# Ta2Se8I (I422): share of Ta replaced by Nb required for a given formation energy

Objective: a formation energy of -0.5906 eV/atom ± 0.0020 eV/atom for Ta2Se8I (I422), reached by adjusting the share of Ta replaced by Nb. Method: PBEsol, run in VASP. Only 0, 25, 50, 75 and 100 % are available as settings for the runs.

Run 1 at 100 %: -0.6074 eV/atom. With 75 %, the next run gives -0.5974 eV/atom. This follows from the first run, which used the outermost setting and returned a value that was too low, so only one side of the range was left to search.

By a linear estimate the target lies at about 58 %. The nearest setting, 50 %, is run next and gives -0.5858 eV/atom. Neither 50 % nor 75 % gives a result within tolerance, although the target of -0.5906 eV/atom lies between them and no setting exists in between. The better of the two is 50 %, at -0.5858 eV/atom. A linear estimate places the target at approximately 60 %.